Identifying a crystal with the required effective electron mass from among crystals that contain magnesium

The task is to find which of 12 crystals that contain magnesium has an effective electron mass of 0.16 mₑ, to within 0.01 mₑ. The effective electron mass is calculated for one candidate at a time with r2SCAN in GPAW.

The band gap of each candidate is known from earlier calculations and is listed below.

| candidate | band gap (eV) |
|---|---|
| MgZn4CdO6 (P2/m) | 1.3 |
| Mg4As2Se (P-6m2) | 1.1 |
| Mg4Te3S (Cm) | 2.5 |
| MgCdHgTe3 (Imm2) | 1.1 |
| MgZn2O3 (Imm2) | 2.0 |
| Mg2Zn3Cd2HgTe8 (Cm) | 1.4 |
| MgZn3Cl8 (Immm) | 3.7 |
| LaLuMgO4 (I4mm) | 3.4 |
| Mg3Zn2Cd3Te8 (Pm) | 1.6 |
| MgZnCdO3 (P1) | 1.5 |
| MgZnCd2Te4 (Pm) | 1.5 |
| Mg3Se2S (Cmc2_1) | 3.6 |

In crystals that contain magnesium, earlier calculations show the effective electron mass tending to be larger when the band gap is larger. Candidates are chosen with this in mind.

The first candidate is MgZnCdO3, with an effective electron mass of 0.24 mₑ. The value exceeds the target. We therefore moved to Mg4As2Se, whose band gap is smaller at 1.1 eV, and obtained 0.16 mₑ. That matches the target of 0.16 mₑ, so this is the crystal being looked for.